## The minimum direct gap of CaTiO3 (cubic perovskite) as a function of biaxial strain in the (001) plane

The question addressed is which biaxial strain in the (001) plane brings the minimum direct gap of CaTiO3 (cubic perovskite) to 2.290 eV, within 0.009 eV. Answers are obtained from vdW-DF-cx calculations carried out in VASP. All structures were first relaxed using PBE, and the present calculations were performed on these relaxed structures. Within this study, a crystal can be evaluated at -1, 0, +1 and +2 % only.

At 0 %, the initial calculation yields 2.306 eV.

The result lies above the target. To establish which way to proceed, the calculation is repeated at +2 %, with the result 2.218 eV.

The results at 0 % and +2 % enclose the target. The intermediate setting +1 % is therefore tried, with the result 2.261 eV.

The settings 0 % and +1 % are neighbours, and the target of 2.290 eV lies between their results, but neither result is within the tolerance. The closer of the two is 0 %, with 2.306 eV. A linear interpolation between them reaches the target at about +0.4 %.